Which of 17 crystals that contain tellurium has a volume per atom of 28.001 Å³, within 0.500 Å³? We calculate the volume per atom with PBE+D3 in CP2K, one candidate at a time. The following table shows the known mean atomic mass of each candidate.

```
candidate         structure  mean atomic mass (u)
InCuTe2               I-42d                 108.4
Li2Te          antifluorite                  47.2
Ba3Zn3P2TeO14          P321                  44.4
GaTlTeSe              P-6m2                 120.2
Zn2HgTe2Se            I-4m2                 110.9
Zn2Cd2Te3S               Cm                  96.3
Cu2HgSiTe4            I-42m                 108.3
Cd7HgTe2Se6            Amm2                 107.3
InBiSb6Te12              Pm                 129.3
MgHg2Te3              I-4m2                 134.7
In4Te2SeS              P3m1                 103.2
TeSe3                 Im-3m                  91.1
CdTe            zinc blende                 120.0
Ga2TeSe                P3m1                  86.5
GaAgTe2               I-42d                 108.2
GaInTe3            P6_3/mmc                 113.5
Bi4TeSe2S3               Cm                 121.8
```

We can narrow the search with a trend seen in earlier results for crystals that contain tellurium: those with a higher mean atomic mass mostly also have a larger volume per atom.

The first candidate is GaTlTeSe, with a volume per atom of 31.570 Å³.

Since the result is above the target, we look for a lower mean atomic mass. In4Te2SeS, at 103.2 u, gives 32.585 Å³.

The result for In4Te2SeS went the wrong way, despite the rule of thumb. The mean atomic mass alone does not settle the question, so we keep searching. Since the result is above the target, we look for a lower mean atomic mass. Ga2TeSe, at 86.5 u, gives 28.282 Å³.

The search ends here, as this crystal matches what we were looking for.